Locating a crystal with a specified change in volume per atom among sodium-doped crystals

Calculations with PBEsol in the unnamed plane-wave code were made, one candidate at a time, to find which of 13 sodium-doped crystals reached a change in volume per atom of 2.623 %, within 0.080 %. The table below lists the distance to the site's neighbours of the candidates, as obtained in earlier calculations.

| candidate | crystal structure | defect | mean distance to neighbours (Å) |
|---|---|---|---|
| Ir | fcc | Na-doped, cell of 27 atoms | 2.720 |
| Zr2Hf3Sn | Pmm2 | Na-doped, cell of 24 atoms | 3.143 |
| Mg2AlAgS4 | I-42m | Na-doped, cell of 40 atoms | 2.642 |
| HfW2 | cubic Laves | Na-doped, cell of 24 atoms | 3.173 |
| MgGeO3 | R-3 | Na-doped, cell of 40 atoms | 2.234 |
| CuAgHgGeTe4 | I-4 | Na-doped, cell of 40 atoms | 2.981 |
| Mg2InSbN4 | Pmn2_1 | Na-doped, cell of 64 atoms | 2.298 |
| InSb | zinc blende | Na-doped, cell of 32 atoms | 2.904 |
| BaTiO3 | R3m | Na-doped, cell of 45 atoms | 2.821 |
| LiZrAlPd | F-43m | Na-doped, cell of 32 atoms | 2.789 |
| MgAl2O4 | Cmcm | Na-doped, cell of 42 atoms | 2.230 |
| SiN2 | Pa-3 | Na-doped, cell of 48 atoms | 2.123 |
| K2NbSbO6 | Pmm2 | Na-doped, cell of 40 atoms | 2.788 |

For sodium-doped crystals, a larger distance to the site's neighbours had mostly coincided with a smaller change in volume per atom in earlier results, so candidates were selected with this in mind. Starting with Na-doped Mg2AlAgS4, the change in volume per atom was found to be 1.043 %. As the result lay below the target, Na-doped SiN2 was taken next for its smaller distance to the site's neighbours of 2.123 Å, and it gave 2.603 %. The search therefore ended with this crystal, which came within the tolerance of the target.